## Finding a crystal with a set density of states near the Fermi level among sheets that contain tellurium

Which of these 10 sheets that contain tellurium has a density of states near the Fermi level of 0.791 states/eV per atom, within 0.030 states/eV per atom? To answer that, the candidates were calculated one at a time with WC in GPAW.

Here is the mean nearest-neighbour distance of each candidate, taken from earlier calculations:

\begin{tabular}{lr}
\hline
candidate & mean nearest-neighbour distance (Å) \\
\hline
SnTeSe & 2.8527 \\
TaTe2 & 2.7803 \\
ReTeS & 2.4954 \\
HfSnTe4 & 2.8763 \\
TiMoTeSe3 & 2.5574 \\
VMoTeSe3 & 2.5137 \\
PtTeS & 2.5204 \\
WMoTe4 & 2.7247 \\
NbTeSe & 2.6507 \\
ZrSnTe2S2 & 2.6536 \\
\hline
\end{tabular}

The choice is guided by earlier results for sheets that contain tellurium: in those, a larger mean nearest-neighbour distance mostly came with a lower density of states near the Fermi level.

1. The search begins with HfSnTe4. Its density of states near the Fermi level is 0.318 states/eV per atom.
2. This is less than the target, which points toward a smaller mean nearest-neighbour distance. ZrSnTe2S2, with 2.6536 Å, gives 0.268 states/eV per atom.
3. The rule of thumb did not hold for ZrSnTe2S2, whose value moved away from the target. The mean nearest-neighbour distance is only part of the picture, and the search goes on. Since the value falls short, the next candidate is ReTeS, whose mean nearest-neighbour distance of 2.4954 Å is smaller. The result is 0.779 states/eV per atom.

That is close enough to 0.791 states/eV per atom, so the search stops with this crystal.